The aim here is to find the isotropic strain that gives Lu (hcp) a shortest interatomic distance of 3.424 Å, within 0.007 Å. All runs use PBEsol, in the unnamed code. Values can be obtained at -3, -2.5, -2, -1.5, -1, -0.5, 0, +0.5, +1, +1.5, +2, +2.5 and +3 %, but not in between.

The first run, at 0 %, gives 3.340 Å. The result so far is too low. Since stretching the lattice lengthens the bonds, the next setting is +2 %. It gives 3.406 Å. By a linear estimate from the last two runs, the target lies at about +2.55 %. The next run is at +2.5 %, the closest setting. It gives 3.423 Å. That is within the tolerance, so no further run is needed.

All runs described above are collected in the following table. They appear in the order of calculation.

<table>
<tr><th>strain (%)</th><th>shortest distance (Å)</th></tr>
<tr><td>0</td><td>3.340</td></tr>
<tr><td>2</td><td>3.406</td></tr>
<tr><td>2.5</td><td>3.423</td></tr>
</table>